## Finding the biaxial strain in the (100) plane that gives Ba2HfTiO6 (P4/mmm) a target volume per atom

At which biaxial strain in the (100) plane does the volume per atom of Ba2HfTiO6 (P4/mmm) come to 12.7 Å³, within 0.1 Å³? To answer this, PET-OMAD-S+D3(BJ) calculations are run in UPET at several settings. No run can be made at settings other than -4.5, -3, -1.5 and 0 %.

A first run is made at 0 %. It gives 13.2 Å³. A result that is too high can be corrected with a known relation, namely that stretching a crystal usually gives it more volume. Following it, the search continues at −3 %, which gives 12.7 Å³. That is close enough to the target of 12.7 Å³, and the search stops after two runs.